We look for a crystal with a band gap of 4.7 eV, give or take 0.1 eV, among 15 crystals that contain zinc. The band gap is computed for one candidate after another, with HSE06@PBE in GPAW. The crystal structures used here had been relaxed beforehand with PBE.

For every candidate, the mean atomic mass is known in advance. Here they are:

\begin{tabular}{lr}
\hline
candidate & mean atomic mass (u) \\
\hline
Zn3PbTe4 (P3m1) & 114 \\
ZnCdTe2 (R3m) & 108 \\
Mg6ZnCdSe8 (C2/m) & 60 \\
Li2ZnSnS4 (I-4) & 41 \\
Zn2Cd2SeS3 (Pmm2) & 66 \\
ZnGa4CdO8 (C2/m) & 42 \\
Zn2Cd2TeS3 (Pmm2) & 72 \\
ZnSO4 (F-43m) & 27 \\
MgZnCd2Se2S2 (Fmm2) & 67 \\
K6ZnTe4 (P6\_3mc) & 74 \\
ZnAl2S4 (spinel) & 35 \\
ZnGeO3 (R32) & 37 \\
Zn3CdSe4 (Pmm2) & 78 \\
MgZnGe2O6 (C2/c) & 33 \\
Mg2Zn2CdO5 (Cm) & 37 \\
\hline
\end{tabular}

For crystals that contain zinc, earlier calculations suggest that the mean atomic mass and the band gap tend to move in opposite directions: a higher mean atomic mass mostly means a smaller band gap. That guides which candidate to try.

Our first calculation is for ZnGeO3 and gives 3.2 eV. Too low a value calls for a lower mean atomic mass. The candidate MgZnGe2O6, with 33 u, is calculated next and gives 4.1 eV. Below the target. ZnSO4 has a lower mean atomic mass, 27 u, and gives 6.2 eV. No candidate left to try has a mean atomic mass between 27 u and 33 u, which is where the results so far and the search rule place the wanted crystal. The search therefore ends without finding it. For reference, the closest value was 4.1 eV, for MgZnGe2O6.